**Tuning the density of Ti5C2N3 (I4/mmm) by strain along [001] under uniaxial stress**

This search concerns Ti5C2N3 (I4/mmm): which strain along [001] under uniaxial stress gives a density of 5.434 g/cm³, within 0.007 g/cm³? Each run is a GFN1-xTB calculation in tblite 0.8.0. The settings available for the runs are -3, -1.5, 0, +1.5 and +3 %, and no others.

Run one is at 0 %. It gives 5.363 g/cm³.

The current value is too low. From physics, stretching a crystal usually lowers its density. That points us to −3 %, and the run gives 5.430 g/cm³.

The value lies within the tolerance of the target, so no further runs are needed.